# Finding the share of Te replaced by Se that gives Bi2Sb2Te3S3 (Cm) a wanted lattice parameter a

The question is which share of Te replaced by Se gives Bi2Sb2Te3S3 (Cm) a lattice parameter a of 7.0042 Å, to within 0.0100 Å, and it is answered by MACE-MPA-0+D3(BJ) calculations in MACE. Calculations are available only at 0, 16.7, 66.7, 83.3 and 100 %, so the answer has to be chosen from among these settings.

The first run, at 100 %, gives 6.9616 Å. We started at one end of the available settings, and the value there is too low. Only the settings on the opposite side can help, so the next run uses 83.3 % and yields 7.0016 Å. This is within the tolerance, so the search ends here after two runs.